**Worked exercise: setting the lattice parameter a of Y2Sc3InN6 (C2/m) through the share of Sc replaced by Al**

Task: find the share of Sc replaced by Al that gave Y2Sc3InN6 (C2/m) a lattice parameter a of 17.03 Å, to within 0.03 Å. The calculations were done with PET-OMat-S in UPET 0.3.1. Only 0, 33.3, 66.7 and 100 % were open to calculation, so the answer had to be chosen from among these values.

The first run, at 66.7 %, gave 16.87 Å.

The value was too low. Since one run could not tell us the direction, we tried 33.3 % next and obtained 17.01 Å. The result was close enough to 17.03 Å, within the tolerance, and the search stopped here.